# Finding the share of Br replaced by Cl that gives CsScBr3 (cubic perovskite) the wanted formation energy

Task: find the share of Br replaced by Cl at which the formation energy of CsScBr3 (cubic perovskite) reaches -2.243 eV/atom, within 0.010 eV/atom. Calculations use PET-MAD-S 1.6 in UPET. The run grid is fixed at 0, 33.3, 66.7 and 100 %. Points between these settings cannot be run.

At 33.3 %, the first calculation gives -2.048 eV/atom. Above target. We try 0 % to learn which way to move. It gives -1.959 eV/atom.

Wrong way. Switching to 66.7 % gives -2.140 eV/atom. Right direction, too small a step. We go on to 100 %. Result: -2.243 eV/atom. The target was -2.243 eV/atom. This result is within the tolerance, so the search stops.